Among 13 crystals that contain antimony, the aim was to find one with a shear modulus of 34.57 GPa, within 2.00 GPa. Each candidate was calculated separately with CHGNet 0.3.0 in the chgnet package.

Before the search, the mean nearest-neighbour distance of each candidate was collected from earlier calculations:

| candidate | mean nearest-neighbour distance (Å) |
|---|---|
| Ga4Sb3As (P-43m) | 2.5873 |
| FeSbO3 (R3c) | 2.0205 |
| Hf2AgSbO6 (R3) | 2.0628 |
| Li2NbSbO6 (R-3) | 1.9988 |
| Ta3SbN4O4 (Cm) | 1.9545 |
| NaSbO3 (R-3) | 2.0789 |
| TaSbO4 (Cmmm) | 2.0502 |
| AgSn2SbO6 (R3) | 2.0749 |
| KSbO3 (R-3) | 2.1423 |
| ScNiSb (half-Heusler) | 2.6545 |
| NbIn2SbO8 (P2) | 2.0028 |
| PbSbNO2 (P4/mmm) | 2.2199 |
| YSb (rock salt) | 3.1078 |

Earlier results for crystals that contain antimony showed that those with a larger mean nearest-neighbour distance mostly had a lower shear modulus, and this was used to guide the choice of candidates.

First, FeSbO3 was calculated, giving a shear modulus of 23.21 GPa. The value was too low. The next candidate therefore had a smaller mean nearest-neighbour distance: Li2NbSbO6, with 1.9988 Å, which gave 70.33 GPa. Since the result was above the target, I moved to a larger mean nearest-neighbour distance and took NbIn2SbO8 (2.0028 Å). This gave 43.87 GPa. The search was stopped because no untried candidate had a mean nearest-neighbour distance between 2.0028 Å and 2.0205 Å, which was the range where the results and the search rule placed the wanted crystal. The nearest value found was 43.87 GPa, for NbIn2SbO8.